The target is a defect formation energy of 9.3 eV, within 0.3 eV, and the candidates are 10 point defects in crystals that contain nitrogen. Calculations with PBEsol in Quantum ESPRESSO 7.5 are run for one candidate after another.

For each candidate, the outward shift of the neighbours is already known from previous calculations and is listed below.

```
candidate   crystal structure                                                     defect  mean outward shift of neighbours (Å)
Zr2Hf2C3N                R-3m                                N vacancy, cell of 31 atoms                                   0.1
Ti6CN5                   P2/m                 Ti vacancy (site 3 of 4), cell of 23 atoms                                   0.1
ZrHfN2                  P-6m2                        Hf-on-Zr antisite, cell of 36 atoms                                   0.0
Zr2HfCN2                 P3m1                 Zr vacancy (next to 6 N), cell of 23 atoms                                   0.1
Al2InPN2                 P3m1        N vacancy (next to 3 Al and 1 In), cell of 23 atoms                                   0.1
GaAlN2                   P3m1                 Al vacancy (site 2 of 2), cell of 31 atoms                                   0.2
ScInN2                   Pmm2          Sc-on-In antisite (site 1 of 3), cell of 24 atoms                                  -0.1
MgTiAlInN4               P3m1  N vacancy (next to 1 Al, 1 In and 3 Mg), cell of 31 atoms                                   0.1
YScGaN3                  P3m1                         Y-on-Ga antisite, cell of 24 atoms                                   0.1
Al3Ga2BN6                P31m                        Al-on-Ga antisite, cell of 36 atoms                                   0.0
```

The choice of candidates is guided by earlier results for point defects in crystals that contain nitrogen: there, a larger outward shift of the neighbours mostly comes with a higher defect formation energy.

The first candidate is the Hf-on-Zr antisite in ZrHfN2, with a calculated defect formation energy of 0.0 eV.

The result is below the target. The search therefore moves to a crystal with a larger outward shift of the neighbours, the Al vacancy in GaAlN2 (0.2 Å), which gives 9.4 eV.

That meets the target of 9.3 eV within the tolerance, and the search stops after two runs.